The strain along [1-100] under uniaxial stress at which W2Te3Se (P3m1) attains a prescribed mean nearest-neighbour distance

Calculations with rev-vdW-DF2 in VASP are used to find the strain along [1-100] under uniaxial stress at which the mean nearest-neighbour distance of W2Te3Se (P3m1) matches 2.6457 Å, with a tolerance of 0.0020 Å. Runs were possible at -4.5, -3, -1.5 and 0 % only, and the discussion below is confined to these settings.

As a starting point, the calculation at 0 % gives 2.6772 Å.

At -3 %, the calculation gives 2.6567 Å. This setting was selected because the preceding value was too high and because stretching a crystal usually moves its atoms apart.

The straight line defined by the last two results crosses the target at roughly -4.6 %. The run at -4.5 %, the nearest setting, gives 2.6467 Å.

With this result, the target of 2.6457 Å is met within the tolerance, and the search concludes after three runs.